## Locating the share of Hf replaced by Ti that yields a desired lattice parameter c for HfS2 (CdI2 type)

We determine the share of Hf replaced by Ti at which HfS2 (CdI2 type) attains a lattice parameter c of 5.70 Å to within 0.01 Å, using PBE+D3(BJ) in GPAW 26.7.0. Runs can be carried out only at 0, 25, 50, 75 and 100 %, with no intermediate settings.

We start at 0 % and obtain 5.76 Å. The first run used a setting at one end of the available range and gave a value above the target, so only settings on one side remain. The next run, at 50 %, gives 5.63 Å. Linear estimation from the two latest runs gives about 23 %. The nearest available setting is 25 %, which returns 5.70 Å. This lies within the tolerance, and the search ends after three runs.